Finding the right biaxial strain in the (0001) plane for a chosen volume per atom in ZnHgSe2 (P3m1)

We want the biaxial strain in the (0001) plane at which ZnHgSe2 (P3m1) has a volume per atom of 25.74 Å³, to within 0.05 Å³, and we find it with PET-MAD-S 1.6 calculations in UPET. Runs are possible at -1, 0, +1 and +2 %, and at no other settings.

At 0 %, the first calculation comes out at 26.10 Å³. The value so far is too high. Since stretching a crystal usually gives it more volume, the next setting to try is −1 %, which gives 25.75 Å³. This is close enough to the target of 25.74 Å³, and the search stops.